Which of 10 crystals that contain tin has a band gap of 1.3 eV, within 0.1 eV? We calculate the band gap one candidate at a time with LDA in FLEUR. The relaxed structures come from PBEsol.

We already have the mean atomic mass for each crystal, listed below.

```
candidate,structure,mean atomic mass (u)
Y2SnPbO6,R32,59.97
Cs2SnPbCl6,P4/mmm,80.44
SrSnO3,cubic perovskite,50.87
Ni3Cu3Sn2,Pm,75.52
SnPbTeSe,Pm,133.12
FeCoSn2,P2/m,88.05
SnS,Pnma,75.38
TiCo2Sn,Heusler,71.11
SrCaSn2O6,Fm-3m,46.11
SnSiO4,Pmmm,35.13
```

Among crystals that contain tin, mean atomic mass and band gap mostly move in opposite directions: a higher mean atomic mass tends to mean a smaller band gap. This guides our choice.

The first candidate is SnSiO4. Its band gap comes out as 1.7 eV. This is too high, so we pick a crystal with a higher mean atomic mass: SrSnO3, at 50.87 u. It gives 1.3 eV. That is the crystal we were after. The search ends.